The question is which of 14 crystals of four elements reaches an effective hole mass of 1.244 mₑ, with a tolerance of 0.080 mₑ. Candidates are calculated individually with PBE in VASP 6.6.1. The minimum direct gap of each candidate is known from earlier calculations and is listed below.

\begin{tabular}{lrr}
\hline
candidate & structure & minimum direct gap (eV) \\
\hline
RbLi6BiO6 & R-3m & 1.501 \\
MoGeH2O6 & R-3 & 1.754 \\
ZnCd2TeSe2 & P3m1 & 0.484 \\
SrCaZr2O6 & Cmmm & 3.357 \\
Al5Ga2As5P2 & R3m & 1.131 \\
La2YTaO7 & Cmmm & 3.391 \\
Li4InAg3S4 & P-43m & 1.127 \\
Ga2Tl2Te3Se & Fmm2 & 0.531 \\
YSc2AlN4 & P4mm & 0.426 \\
Ga2B3PN4 & Imm2 & 0.991 \\
Zr2SiGeO8 & I-4m2 & 4.709 \\
Cu2HgSiS4 & I-4 & 0.646 \\
ZrHfGe2O8 & P-4m2 & 0.966 \\
Mg4CdSe4S & Imm2 & 2.162 \\
\hline
\end{tabular}

In earlier results for crystals of four elements, the minimum direct gap and the effective hole mass mostly rise together: a larger minimum direct gap comes with a larger effective hole mass. This is used to select candidates.

For the first candidate, Zr2SiGeO8, the effective hole mass comes out as 2.801 mₑ. The value exceeds the target, so the search moves to a smaller minimum direct gap. Mg4CdSe4S, at 2.162 eV, gives 0.491 mₑ. On a linear estimate, the target corresponds to a minimum direct gap of about 2.992 eV. Among the candidates not yet tried, SrCaZr2O6 is closest with 3.357 eV. Its result is 1.293 mₑ. This crystal meets the target, which ends the search.